Strain normal to the plane of TaWMo2 (P2/m) as a function of biaxial strain in the (001) plane

This search looks for the biaxial strain in the (001) plane that gives TaWMo2 (P2/m) a strain normal to the plane of 1.884 %, with a tolerance of 0.200 %. All runs use PBE in GPAW. The available settings are limited to -2, -1, +1 and +2 %.

The search starts at +2 %, which gives -1.716 %. It is known that a crystal that is stretched in a plane usually gets thinner across it. The value so far being too low, +1 % was chosen next and gave -0.886 %. A linear estimate points to roughly -2.3 %, so the next run is at the nearest setting, -2 %. It gives 2.011 %. The value is close enough to the target, so no further run is needed. The search took three runs.